## Finding a crystal with a set mean nearest-neighbour distance among crystals of space group Amm2

Which of 14 crystals of space group Amm2 has a mean nearest-neighbour distance of 2.715 Å, to within 0.030 Å? We calculate the mean nearest-neighbour distance with PBE in the unnamed plane-wave code, one candidate at a time.

We start from the mean atomic mass of the candidates, known in advance and given in the following table.

| candidate | mean atomic mass (u) |
|---|---|
| BaCa3Zn2N4 | 44.44 |
| Al2Sb2AsP3 | 58.17 |
| TiTaNbCo9 | 71.01 |
| SiC | 20.05 |
| In4SbAsP2 | 89.74 |
| Mn3Co3Sn2 | 72.38 |
| Ba2VSbO6 | 54.34 |
| In2BrCl | 86.25 |
| Ba2NbBiO6 | 67.25 |
| TiTaMo4 | 102.10 |
| VFeB2 | 32.10 |
| Ba3CaZn2N4 | 63.89 |
| PbTiO3 | 60.61 |
| K5LiS6 | 32.90 |

Earlier results for crystals of space group Amm2 show that those with a higher mean atomic mass mostly have a larger mean nearest-neighbour distance. We use this to guide the choice. The first candidate is TiTaNbCo9, and its mean nearest-neighbour distance comes out as 2.548 Å. The result is below the target. We therefore try In4SbAsP2, with a higher mean atomic mass of 89.74 u, and obtain 2.641 Å. This is too low, so we turn to a crystal with a higher mean atomic mass: TiTaMo4, whose mean atomic mass is 102.10 u. It gives 2.722 Å. The search is finished, since this crystal comes close enough to 2.715 Å. It took three runs.